**Which of the crystals that contain tantalum has the wanted bulk modulus**

The task is to find, among 15 crystals that contain tantalum, a crystal with a bulk modulus of 283.4 GPa, within 6.0 GPa. We calculate the bulk modulus for one candidate after another, with PET-MAD-S 1.6 in UPET. For reference, we list the formation energy of each candidate. These values come from earlier calculations.

| candidate | structure | formation energy (eV/atom) |
|---|---|---|
| ZrHfTa2Si2 | Fmm2 | -0.708 |
| TaV2Si3C6 | P3m1 | -0.149 |
| Ta7Ir | Pm-3 | -0.241 |
| ZrTaSi2 | Cmmm | -0.359 |
| Ta2Nb3N5 | R-3m | -1.081 |
| TaN | P-62m | -1.299 |
| LiTaAlP3 | Ama2 | -0.442 |
| TiTa2W2C5 | I4/mmm | -0.448 |
| TaNb2P3 | Cm | -1.081 |
| TaNb2C3 | P-6m2 | -0.592 |
| Ti2TaNbSi8 | Pm | -0.479 |
| ZrTa3Si2 | Pmc2_1 | -0.655 |
| Ta4VCN4 | Cm | -1.197 |
| Hf4TaNb2C7 | Cm | -0.970 |
| TaV6 | I4/mmm | 0.005 |

In earlier results for crystals that contain tantalum, crystals whose formation energy is higher mostly have a bulk modulus that is lower. This gives us a reasonable order in which to try the candidates.

We start the search with ZrHfTa2Si2 and obtain 150.4 GPa. That lies below the target, so we look for a lower formation energy. The choice is Ta4VCN4, whose formation energy is -1.197 eV/atom, and the result is 284.4 GPa. That matches the target of 283.4 GPa, so this is the crystal we wanted, and the search is complete after two runs.